Calculations with PBE in ABINIT determine which biaxial strain in its plane brings the mean nearest-neighbour distance of Tl2O (single layer) to 2.5609 Å, within 0.0030 Å. The settings at which a run can be performed are -3, -1.5, 0, +1.5 and +3 %, and no intermediate values are available.

Run 1 is made at 0 %. Result: 2.5760 Å.

-1.5 % is chosen next because the value so far is too high and stretching a crystal usually moves its atoms apart. It gives 2.5619 Å.

With this result inside the tolerance of the target, the search is complete.